At what share of S replaced by Se does Nb3SnS8 (single layer) get a mean nearest-neighbour distance of 2.5640 Å, within 0.0070 Å? Calculations with PET-OMat-S in UPET 0.3.1 answer that. Settings other than 0, 25, 62.5, 75 and 100 % could not be run, so only those values are covered.

A first run at 100 % yields 2.6403 Å. With the first run at the end of the range already too high, the search could only move one way. Running 75 % gave 2.5965 Å. Based on a straight line through the previous two runs, about 56 % should do it. Running at 62.5 %, the nearest option, gives 2.5634 Å. Close enough: the result is within tolerance, and three runs were needed in total.

For reference, this table lists every run from the steps above, in order.

```
share replaced (%)	mean nearest-neighbour distance (Å)
100	2.6403
75	2.5965
62.5	2.5634
```